The target is a density of states near the Fermi level of 0.32 states/eV per atom for Ba6GaBiO2 (P4/mmm), with a tolerance of 0.01 states/eV per atom. The setting varied is share of Ba replaced by Sr. Each run is an r2SCAN+rVV10 calculation in the unnamed code. The settings that can be computed are 0, 16.7, 50 and 83.3 %.

The first calculation is done at 83.3 %. It gives 0.19 states/eV per atom. The search began at the end of the range. That first value was too low. So the remaining settings all lie on one side. Next comes 50 %, which gives 0.23 states/eV per atom.

The last step went the right way but not far enough. The next run is at 0 %, further on. It gives 0.39 states/eV per atom. By a straight line through the last two results, the target lies at about 22 %. 16.7 % is the nearest setting that can be used. It gives 0.32 states/eV per atom. That is within the allowed distance from 0.32 states/eV per atom. The search is complete.